**A search among crystals of space group P4/mmm for a chosen maximum zone-centre phonon frequency without LO shift**

I searched 8 crystals of space group P4/mmm for a maximum zone-centre phonon frequency without LO shift of 170.6 cm⁻¹, allowing 20.0 cm⁻¹. The calculations were made with PBE in CP2K, one candidate after another. As a starting point, here are the mean nearest-neighbour distances of the candidates from earlier calculations.

<table>
<tr><th>candidate</th><th>mean nearest-neighbour distance (Å)</th></tr>
<tr><td>TiRu2Mo</td><td>2.653</td></tr>
<tr><td>TaNbC2</td><td>2.239</td></tr>
<tr><td>GeSnSeS</td><td>2.881</td></tr>
<tr><td>ScAlN2</td><td>2.164</td></tr>
<tr><td>NiAuSi4</td><td>2.425</td></tr>
<tr><td>TaAl2W</td><td>2.780</td></tr>
<tr><td>TiGa</td><td>2.817</td></tr>
<tr><td>Ga2Ag</td><td>2.639</td></tr>
</table>

Earlier results for crystals of space group P4/mmm show that those with a larger mean nearest-neighbour distance mostly have a lower maximum zone-centre phonon frequency without LO shift. I used this to guide the choice of candidates.

For ScAlN2, the first candidate, the result was 630.7 cm⁻¹. Since this exceeds the target, I turned to a crystal with a larger mean nearest-neighbour distance, namely TiGa (2.817 Å), and obtained 276.5 cm⁻¹. That is too high, so I took a crystal with a larger mean nearest-neighbour distance next: GeSnSeS, with a mean nearest-neighbour distance of 2.881 Å. It gave 140.8 cm⁻¹. I regret that the search ended without finding a crystal that meets the requirement. By the rule that guided it and by the results obtained, the mean nearest-neighbour distance of the wanted crystal should fall between 2.817 Å and 2.881 Å. No untried candidate lies in that interval. Of all the crystals computed, GeSnSeS came closest, with 140.8 cm⁻¹.